Among 11 crystals of space group C2/m, we look for one with an effective electron mass within 0.01 mₑ of 0.38 mₑ. Calculations with PBEsol in VASP are run for one candidate at a time. The geometry of each crystal was taken from a previous relaxation with PBE.

The table below lists the band gap of every candidate, taken from earlier calculations.

| candidate | band gap (eV) |
|---|---|
| YAlO3 | 3.9 |
| Hf2SiGeO8 | 1.5 |
| Lu4HfSe4O4 | 0.8 |
| LuGaO3 | 3.2 |
| MgSiO3 | 4.3 |
| Ba2SO5 | 3.4 |
| Pb2SO5 | 3.1 |
| LiPbIO | 2.3 |
| BiSbTe2S | 0.4 |
| Y2Si2O7 | 4.7 |
| Ga2O3 | 1.9 |

In crystals of space group C2/m, as earlier results show, the effective electron mass is mostly larger where the band gap is larger. This points to which candidate to take. The search starts with Pb2SO5, which gives 0.58 mₑ. The result is above the target. We therefore turn to a crystal with a smaller band gap, namely Hf2SiGeO8 (1.5 eV), and obtain 0.39 mₑ. The result for Hf2SiGeO8, 0.39 mₑ, lies within the allowed range around 0.38 mₑ. The search took two runs.